# Control of the lattice parameter a of GaAlAs2 (P3m1) by the pressure

To find where the lattice parameter a of GaAlAs2 (P3m1) equals 4.028 Å within 0.002 Å, we vary the pressure and calculate each setting with PBE in GPAW. We compute this quantity only at 0, 0.5, 1, 1.5 and 2 GPa.

We start at 0 GPa and obtain 4.057 Å.

So far the value is too high. The known trend that pressure usually shortens the lattice parameters points toward 0.5 GPa, and the run there produces 4.047 Å.

The straight line through the two most recent points crosses the target at roughly 1.45 GPa. Running at 1.5 GPa, as close as the settings allow, gives 4.027 Å.

This result lies within the tolerance, and the search ends.

For reference, the table below gives each run in chronological order.

| pressure (GPa) | a (Å) |
|---|---|
| 0 | 4.057 |
| 0.5 | 4.047 |
| 1.5 | 4.027 |